## The strain normal to the plane of Co3Ni4Ge4 (P3m1) as a function of biaxial strain in the (11-20) plane

The study seeks the biaxial strain in the (11-20) plane at which Co3Ni4Ge4 (P3m1) has a strain normal to the plane of 0.707 %, within 0.100 %. We run PBEsol in the unnamed plane-wave code to find it. Runs are available at -1, -0.5, +0.5 and +1 % and at no other setting.

The first run, at +0.5 %, gives −0.482 %.

The value so far is too low. Since a crystal that is stretched in a plane usually gets thinner across it, the search moves to −1 %, which gives 0.955 %.

With the target between the values at −1 % and +0.5 %, we try −0.5 %, between the two, and get 0.478 %.

No available setting meets the tolerance. The neighbouring settings −1 % and −0.5 % bracket the target of 0.707 %, yet both miss it. Of the two, −0.5 % comes closest at 0.478 %. Linear interpolation places the target at about −0.74 %.